### Searching crystals that contain molybdenum for a target effective electron mass

Among 8 crystals that contain molybdenum, the aim is to find one whose effective electron mass equals 0.542 mₑ to within 0.006 mₑ. Candidates are calculated one after another with PBE+rVV10L in VASP 6.6.1. Earlier calculations provide the band gap for all candidates. These values are collected below.

\begin{tabular}{lrr}
\hline
candidate & structure & band gap (eV) \\
\hline
Mo2TeSeS2 & P3m1 & 0.444 \\
WMoTe2Se2 & P-6m2 & 0.458 \\
MoSeS & P-6m2 & 0.716 \\
WMoTe4 & P-6m2 & 0.739 \\
WMoTe2Se2 & P3m1 & 0.734 \\
WMoSe4 & P-6m2 & 0.932 \\
WMoS4 & P-6m2 & 0.989 \\
WMoTe2S2 & P3m1 & 0.524 \\
\hline
\end{tabular}

Within crystals that contain molybdenum, earlier results link a larger band gap to a smaller value of effective electron mass in most cases. The candidates are chosen accordingly.

For WMoTe2S2, the first candidate, the calculation gives 0.549 mₑ. Because the result is too high, MoSeS is calculated next. Its band gap of 0.716 eV is larger, and it yields 0.627 mₑ. The result for MoSeS moved away from the target, against the rule of thumb, so the band gap does not account for everything. The search continues. Because the result is too high, WMoSe4 is calculated next. Its band gap of 0.932 eV is larger, and it yields 0.542 mₑ. The crystal therefore meets the requirement, and no further candidate is examined.